Matching a target band gap among crystals of space group Cm

Which of 10 crystals of space group Cm has a band gap of 1.438 eV, within 0.100 eV? The band gap is calculated with PBEsol in SIESTA, one candidate at a time. The structures used here had been relaxed beforehand with a different method, PBE. Already known for all candidates is the mean atomic mass, listed below.

| candidate | mean atomic mass (u) |
|---|---|
| W2MoSi3Ge3 | 85.09 |
| Al4GaInN6 | 31.38 |
| Al2GaIn2P5 | 50.82 |
| Ge2BiSbTe5 | 123.78 |
| ZnCdCu2O4 | 46.11 |
| Ga3As2P | 65.00 |
| In2SiGeO7 | 40.21 |
| ZnCdSn2O4 | 59.90 |
| Al3InO6 | 29.18 |
| SiGe2C2 | 39.47 |

In earlier results for crystals of space group Cm, a smaller band gap mostly came with a higher mean atomic mass, so the mean atomic mass serves as a guide. The first candidate is Al3InO6, with a band gap of 2.398 eV. Too high, so the next pick has a higher mean atomic mass. That is Al2GaIn2P5, at 50.82 u, and it comes out at 1.493 eV. This crystal fits the target, and the search ends here.